We seek the biaxial strain in the (001) plane at which SrPd2As2 (I4/mmm) has a volume per atom of 20.345 Å³ (tolerance 0.030 Å³). The volume per atom is calculated with r2SCAN, using VASP 6.6.1. Only 0, +1, +2 and +3 % may be used as settings for the runs.

A first calculation at 0 % yields 19.935 Å³. The value so far is too low. Since stretching a crystal usually gives it more volume, the next setting to try is +2 %, which gives 20.333 Å³. This is within the tolerance of the target, so the search ends here.